For HfSnS4 (Cmmm), the pressure is sought at which the lattice parameter b equals 8.6857 Å within a tolerance of 0.0040 Å. The calculations use PBE in VASP. At settings other than 0, 0.5, 1 and 1.5 GPa, no runs could be done.

The search begins at 0 GPa, where the result is 8.7118 Å. It is known that pressure usually shortens the lattice parameters. With the current value too high, the search therefore moves to 1 GPa, where the result is 8.6577 Å.

A linear estimate from the last two results places the target near 0.48 GPa. The run is made at 0.5 GPa, the closest available setting, and yields 8.6840 Å. The value 8.6840 Å, obtained at 0.5 GPa, meets the target after three runs.

All runs of this section are collected in the following table in chronological order.

| pressure (GPa) | b (Å) |
|---|---|
| 0 | 8.7118 |
| 1 | 8.6577 |
| 0.5 | 8.6840 |